Among 11 crystals of space group P3m1 that contain sulfur, a crystal with a formation energy of −0.77 eV/atom, within 0.02 eV/atom, was sought. Candidates were calculated one after another using PBEsol+D3(BJ) in GPAW 26.7.0. For each candidate, volume per atom was available from earlier calculations and is shown here.

<table>
<tr><th>candidate</th><th>volume per atom (Å³)</th></tr>
<tr><td>NaLiS2</td><td>18.03</td></tr>
<tr><td>Zn3BeS4</td><td>17.51</td></tr>
<tr><td>Ga4Te2SeS</td><td>25.04</td></tr>
<tr><td>Ga4TeSeS2</td><td>22.92</td></tr>
<tr><td>Zn2SeS</td><td>20.13</td></tr>
<tr><td>Ga8Te2Se3S3</td><td>23.31</td></tr>
<tr><td>Zn4TeSe2S</td><td>22.10</td></tr>
<tr><td>BeCdSeS</td><td>19.81</td></tr>
<tr><td>Al4TeSe2S</td><td>23.99</td></tr>
<tr><td>Zn3SeS2</td><td>19.68</td></tr>
<tr><td>Ga4TeSe2S</td><td>23.60</td></tr>
</table>

Earlier results for crystals of space group P3m1 that contain sulfur showed that those with a larger volume per atom mostly had a higher formation energy. This guided the choice of candidates. The first candidate was Zn3BeS4, with a formation energy of −0.92 eV/atom. The value was too low. The search moved to a larger volume per atom with Zn3SeS2 (19.68 Å³), which gave −0.77 eV/atom. The tolerance was met with this crystal, and the search ended.